Target minimum direct gap within a set of crystals of three elements

This section searches 16 crystals of three elements for one with a minimum direct gap of 1.40 eV within 0.10 eV. Each candidate's minimum direct gap is calculated in turn with PBEsol, using GPAW.

The formation energy of each candidate is known from earlier calculations and is listed below.

| candidate | formation energy (eV/atom) |
|---|---|
| RbZnBr3 (P6_3/mmc) | -1.3485 |
| Zn2SiO4 (I-42d) | -2.0375 |
| Zr3HfO8 (Pm-3m) | -3.5067 |
| ZnHg2Te3 (C2) | -0.1723 |
| Ge2SeS (Pmc2_1) | -0.2552 |
| ZrPb4O6 (R-3c) | -1.5719 |
| MgZn5Se6 (R3) | -0.7494 |
| BaPdS2 (Imma) | -1.0836 |
| CaTeO3 (P2_1/m) | -1.9838 |
| BaGeO3 (P6_3/mmc) | -2.2695 |
| Mg5Cd3S8 (Cmm2) | -1.1291 |
| CsCdCl3 (R-3m) | -1.5565 |
| Be2CdTe3 (C222) | -0.1665 |
| Ru4Si3Ge (R3) | -0.5833 |
| LaTa3O9 (Pnma) | -3.0826 |
| Zn2HgS3 (P3m1) | -0.5940 |

Earlier results for crystals of three elements show that those with a higher formation energy mostly have a smaller minimum direct gap, and this guides the choice of candidates.

1. The first candidate is Ge2SeS, whose minimum direct gap comes out at 0.82 eV.
2. The value falls short of the target, so the next candidate should have a lower formation energy. MgZn5Se6, at -0.7494 eV/atom, gives 1.42 eV.

That matches the target of 1.40 eV to within tolerance, so this crystal is the one sought, found after two runs.